The question is which of 16 crystals that contain lead has a formation energy of -1.03 eV/atom, within 0.10 eV/atom. The formation energy was calculated for one candidate at a time, with WC in SIESTA 5.4.2. Below, the candidates are listed with their mean atomic mass, known in advance.

```
candidate    structure  mean atomic mass (u)
Ca2TiPbO6        Fm-3m                 43.12
ZnPbS2            R-3m                 84.17
PdPb3O4         I4/mmm                 99.00
Hg2PbTeSe2        Immm                148.99
Zr2SnPb3O9        Cmmm                 71.12
BaSrPb2O6        Fm-3m                 73.53
GeSn2Pb             Pm                129.31
Zr2HfPb3O9        Cmmm                 75.10
SrTi2PbO6         P4mm                 48.65
Ba3Ti2PbO9        Cmmm                 57.26
Mg3Pb3Se2S4         Cm                 81.72
Pb3SeS2          P-3m1                127.45
SnPb5Te6          C2/m                160.03
SiGePbC            R3m                 79.98
In3Pb             Cmmm                137.91
ZnPbSeS           Pmm2                 95.90
```

Earlier results for crystals that contain lead show that those with a higher mean atomic mass mostly also have a higher formation energy, and this is used to guide the choice of candidates.

The calculation for Ca2TiPbO6, the first candidate, gives -2.47 eV/atom.

That is too low, so the next candidate should have a higher mean atomic mass: ZnPbS2, at 84.17 u. It gave -0.66 eV/atom.

Draw a straight line through the last two points. It reaches the target at a mean atomic mass of roughly 75.78 u. Zr2HfPb3O9, at 75.10 u, is the closest match left. It gives -2.60 eV/atom.

A linear estimate from the last two results points to a mean atomic mass near 82.44 u. The closest remaining candidate is Mg3Pb3Se2S4, at 81.72 u, which gives -1.04 eV/atom.

With this result, the crystal sought has been found, after four runs.